**Finding the biaxial strain in the (110) plane at which GaP (zinc blende) reaches a target phonon-limited electron mobility at 300 K normal to the strained plane**

We look for the biaxial strain in the (110) plane at which GaP (zinc blende) has a phonon-limited electron mobility at 300 K normal to the strained plane of 368.9 cm²/(V s). A difference of 30.0 cm²/(V s) is allowed. The runs use PBEsol in Quantum ESPRESSO. For the mobility, the bands were fitted to HSE06 in VASP, and the electron–phonon couplings come from a GGA in Quantum ESPRESSO. The choice is limited to -0.5, 0, +0.5 and +1 %. A run at a setting in between is not possible.

The first setting is 0 %. It gives 279.9 cm²/(V s). Too low. With only one point, the direction is unclear. A run at -0.5 % gives 441.6 cm²/(V s). So none of the available settings works. The results for the neighbours -0.5 % and 0 % enclose 368.9 cm²/(V s), yet both lie outside the tolerance. The nearer one is -0.5 %, with 441.6 cm²/(V s). A straight line through both results reaches 368.9 cm²/(V s) near -0.28 %.